Which of the crystals of space group Pm-3m meets the Debye temperature requirement

Which of 9 crystals of space group Pm-3m has a Debye temperature of 435 K, within 10 K? To answer this, the Debye temperature is calculated with PBEsol in VASP for one candidate after another.

The following table gives the mean nearest-neighbour distance of the candidates, based on earlier calculations.

```
candidate	mean nearest-neighbour distance (Å)
Ca3SbCl3	2.9444
K3LiBr4	3.1859
Zn3CdO4	2.2069
Li3BrO	2.1319
Fe3SnC	2.0504
CsNa3F4	2.6243
Na4H3Cl	2.5807
Mg8SiSn3	2.8288
Cs4HF3	3.0013
```

Since earlier results for crystals of space group Pm-3m mostly pair a larger mean nearest-neighbour distance with a lower Debye temperature, the mean nearest-neighbour distance of each candidate serves as a guide to its Debye temperature. First, Mg8SiSn3 is calculated, giving 340 K. This is too low, so the next candidate has a smaller mean nearest-neighbour distance: Na4H3Cl, whose mean nearest-neighbour distance is 2.5807 Å. It gives 424 K. That is too low. A candidate with a smaller mean nearest-neighbour distance is needed, so Zn3CdO4 (2.2069 Å) comes next and gives 438 K. This crystal meets the requirement, and the search ends here.